Among 12 crystals that contain oxygen, the aim was an elastic constant C13 of 51.89 GPa to within 3.00 GPa. Each candidate was calculated in turn with MACE-MPA-0 in MACE.

Values of volume per atom for all candidates were already available from earlier calculations:

| candidate | structure | volume per atom (Å³) |
|---|---|---|
| La5LuO9 | R3 | 15.9 |
| ZnPtO2 | R-3m | 11.9 |
| Ba2NbRuO6 | P4/mmm | 14.0 |
| Ca3TiO5 | I4/mcm | 13.7 |
| GaIn2Cu3O6 | P-3m1 | 13.4 |
| AgBO2 | I-42d | 9.5 |
| TiAl2GaO6 | R3 | 9.5 |
| Mg2ZrTiO6 | P4/mmm | 12.7 |
| MgPbO3 | R3c | 12.5 |
| NaSn2BiO6 | R3 | 13.4 |
| NaCu3SO | R3m | 18.8 |
| ScTa2AlO8 | I-4 | 10.5 |

Among crystals that contain oxygen, earlier results had shown that the elastic constant C13 was mostly lower where the volume per atom was larger. We used this to pick candidates. The first candidate was Mg2ZrTiO6, with an elastic constant C13 of 103.15 GPa. The value exceeded the target, so we moved to a larger volume per atom and took La5LuO9 (15.9 Å³), which gave 57.58 GPa. Since the result was too high, we chose NaCu3SO, with a larger volume per atom of 18.8 Å³. It gave 43.07 GPa. The search ended without a match. Going by the results so far and the rule that guided the search, the wanted crystal should have had a volume per atom between 15.9 Å³ and 18.8 Å³, but none of the untried candidates fell in that range. The closest result was that of La5LuO9, at 57.58 GPa.